**Share of Na replaced by K and the lattice parameter c of Na3Sb (P6_3/mmc)**

The question here is at which share of Na replaced by K the lattice parameter c of Na3Sb (P6_3/mmc) comes within 0.0500 Å of 9.9563 Å. I answered it with PBEsol calculations in GPAW 26.7.0. Only the settings 0, 16.7, 66.7, 83.3 and 100 % are open to calculation here.

My first run was at 100 %, and the result is 10.6500 Å. The first run was at an extreme setting and gave a value that was too high. Only settings on one side of it remain, so I continued with 66.7 %, which gives 9.9909 Å. The result meets the target of 9.9563 Å within the tolerance, so the search ends after two runs.